### Finding a crystal with a wanted mean nearest-neighbour distance among crystals that contain germanium

Using PBE in GPAW, we will calculate the mean nearest-neighbour distance of 9 crystals that contain germanium one by one until we find one at 2.52 Å, allowing a deviation of 0.04 Å. We already know the mean atomic mass of all candidates. It is listed below.

```
candidate,structure,mean atomic mass (u)
NaInGeS4,P6_3,48.38
HfPdGe2,P4/mmm,107.54
Zr2GeO6,C222,39.01
Ge5C3,P3m1,49.90
MgGeP2,I-42d,39.72
SiGe2Pb,R3m,95.14
ZrSi4GeN8,I-4,27.73
Ge2BiSb3Te8,C222,124.31
TiNbGe2,Cmmm,71.51
```

Since earlier results for crystals that contain germanium show that a higher mean atomic mass mostly comes with a larger mean nearest-neighbour distance, the mean atomic mass gives us a hint about where to look. To start, we calculate Ge2BiSb3Te8 and obtain 3.02 Å. The value lies above the target. A crystal with a lower mean atomic mass is therefore next: SiGe2Pb, whose mean atomic mass is 95.14 u. It gives 2.52 Å. That value is close enough to the target of 2.52 Å, and this crystal is the one the search was after. It took two runs.